# Finding the share of Ga replaced by Al that gives HfZn3Ga3 (R-3m) a chosen lattice parameter c

The aim here is to find the share of Ga replaced by Al at which the lattice parameter c of HfZn3Ga3 (R-3m) comes to 14.05 Å, within 0.01 Å. Each step is an HSEsol calculation run in the unnamed code. Calculations are available only at 0, 33.3, 66.7 and 100 %, so the answer has to be one of these settings.

At 33.3 %, the starting point, the result is 14.10 Å.
Too high so far. Since one run alone does not show which way to go, a second one follows at 66.7 %, yielding 14.05 Å.
This lies within the tolerance, so 14.05 Å counts as reached after two runs in total.